The question is which of 10 crystals with the half-Heusler structure has a minimum optical phonon frequency of 245 cm⁻¹, within 6 cm⁻¹. I calculated the minimum optical phonon frequency for one candidate at a time, with r2SCAN in VASP 6.6.1.

The mean atomic mass is already known for each candidate. Here it is:

| candidate | mean atomic mass (u) |
|---|---|
| TaFeSb | 119.52 |
| NbRhSi | 74.63 |
| TiNiSi | 44.88 |
| TiPtGe | 105.19 |
| InNiSn | 97.41 |
| ScInSn | 92.83 |
| MgAlAu | 82.75 |
| CaAuBi | 148.68 |
| MnNiSb | 78.46 |
| HfAlAu | 134.15 |

Earlier results tell us something about crystals with the half-Heusler structure. When the mean atomic mass is higher, the minimum optical phonon frequency is mostly lower. I relied on that.

1. ScInSn came first. Its minimum optical phonon frequency is 96 cm⁻¹.
2. Too low, so I picked TiNiSi, whose mean atomic mass is lower at 44.88 u. Its result is 302 cm⁻¹.
3. That is too high. So the next candidate has a higher mean atomic mass: MnNiSb, at 78.46 u. It gives 181 cm⁻¹.
4. The result is below the target. I moved to a crystal with a lower mean atomic mass, NbRhSi with 74.63 u. It comes out at 249 cm⁻¹.

This is the one. The search among the crystals stops here.